The aim is to find, among 14 crystals that contain aluminium, one with an elastic constant C11 of 106 GPa ± 10 GPa. Candidates are calculated one by one with MACE-MPA-0 in MACE.

The following table gives the formation energy of every candidate. The values come from earlier calculations.

| candidate | structure | formation energy (eV/atom) |
|---|---|---|
| Al5P3N2 | R3m | −0.686 |
| Al2CO | P-4m2 | −1.339 |
| Ti4AlN5 | R-3m | −1.633 |
| Hf2AlNi2 | P4/mbm | −0.580 |
| Al5CoRu4 | P4/mmm | −0.652 |
| ZnAl4Ni | I422 | −0.217 |
| LuScAl2O6 | P-3m1 | −3.444 |
| Al2GaInO6 | P-6m2 | −2.146 |
| AlAgTe2 | R3m | −0.272 |
| Al5Mo3 | P4/mmm | −0.147 |
| AlInS3 | R3c | −0.736 |
| Al3Ge | P6_3/mmc | 0.107 |
| NbAlCO | P3m1 | −0.950 |
| YSc2AlN4 | R3m | −1.620 |

Earlier results for crystals that contain aluminium show that those with a higher formation energy mostly have a lower elastic constant C11. This guides the choice. A first calculation on Al5CoRu4 gives 343 GPa. To bring the value down, a crystal with a higher formation energy is chosen. This is Al3Ge (0.107 eV/atom), which gives 84 GPa. From a straight line through the last two points, the target lies near a formation energy of 0.043 eV/atom. We take Al5Mo3, at −0.147 eV/atom, and get 193 GPa. The search stopped after three runs. According to the results and the search rule, the wanted formation energy lies between −0.147 eV/atom and 0.107 eV/atom. No untried candidate has a formation energy in this range. The closest result was 84 GPa, for Al3Ge.